Among 13 crystals of space group Amm2 that contain gold, the aim is a density of 11.9 g/cm³ within 0.3 g/cm³. Candidates are calculated one after another with PBEsol in GPAW.

Below, each candidate appears with its known mean atomic mass.

```
candidate   mean atomic mass (u)
Cu5AuSn2                   94.02
Au4SiPbSb4                151.02
CsRbAu2O4                  84.54
Cs2CuAuO4                  73.79
Na4Au2CS                   66.25
RbTlAu2O4                  93.47
Cu3Au3Sn2                 127.37
Ag5AuSn2                  121.72
AlGa7Au4                  108.58
AuBiS2                    117.52
Au3Pd3Sn2                 143.45
RbKAu2O4                   72.81
InAuSn                    143.50
```

Earlier results for crystals of space group Amm2 that contain gold show that those with a higher mean atomic mass mostly also have a higher density. This guides the choice of candidates.

A first calculation, for RbKAu2O4, yields a density of 5.9 g/cm³. With the value below the target, Au3Pd3Sn2 is tried next for its higher mean atomic mass of 143.45 u. The result is 13.9 g/cm³. Next is Cu3Au3Sn2, with a mean atomic mass of 127.37 u, closest among the remaining candidates to the estimate of 125.79 u from a straight line through the last two results. It gives 12.7 g/cm³. According to a straight line through the last two results, the target corresponds to a mean atomic mass near 116.65 u. AuBiS2, whose mean atomic mass of 117.52 u is closest among those left, yields 9.2 g/cm³. A straight line through the last two results puts the target at a mean atomic mass of about 125.12 u. Of the candidates left, Ag5AuSn2 comes nearest (121.72 u), and it gives 11.1 g/cm³. No untried candidate has a mean atomic mass between 121.72 u and 127.37 u, which is where the results and the search rule place the wanted crystal. The search therefore stops here. Of the crystals computed, Cu3Au3Sn2 came closest, with 12.7 g/cm³.